In this part I wanted to find out at which biaxial strain in the (001) plane the density of FePtGe2 (P2_1) reaches 11.26 g/cm³, within 0.01 g/cm³. To answer this I ran calculations with PET-OMat-S in UPET 0.3.1. I could only run the calculations at -2.4, -1.2, 0, +1.2 and +2.4 %.

For a starting point I chose 0 %. This gave 11.11 g/cm³. The value so far was too low. Since stretching a crystal usually lowers its density, I moved to −1.2 %, which gave 11.19 g/cm³. The straight line through the two most recent points meets the target at about −2.3 %, so I chose −2.4 % as the nearest possible setting. This gave 11.26 g/cm³. Since this lies within the tolerance, I took it as the final result and stopped.